We want to find the shear strain between [001] and [110] at which SiC (zinc blende) has a mean nearest-neighbour distance of 1.8815 Å, give or take 0.0009 Å. The runs use PBEsol in VASP 6.6.1. We can run the calculation at 0, +1.2, +2.4 and +3.6 %, and at no other setting.

Our starting point is 0 %, which gives 1.8874 Å. Because the first run already sat at the end of the range and came out too high, every remaining setting lies on one side of it. We therefore continued with +1.2 % and obtained 1.8812 Å. This meets the target of 1.8815 Å within the tolerance, so no further runs are needed.